At which strain along [010] under uniaxial stress does the transverse strain of NaTa3O8 (Pmmn) reach 0.8 %, within 0.1 %? This was determined with SevenNet-0+D3(BJ) calculations in SevenNet. Only the settings -2.4, -1.2, +1.2 and +2.4 % were accessible in the calculations.

A value of -0.4 % is obtained in the first run, at +1.2 %. Because a crystal that is stretched in one direction usually shrinks across it, a result that is too low points to -1.2 % as the next setting. That run gives 0.4 %. Joining the last two runs by a straight line gives an estimate of about -2.4 %, and the closest setting that can be used, -2.4 %, gives 0.8 %. The result meets the target of 0.8 % within the tolerance, which ends the search.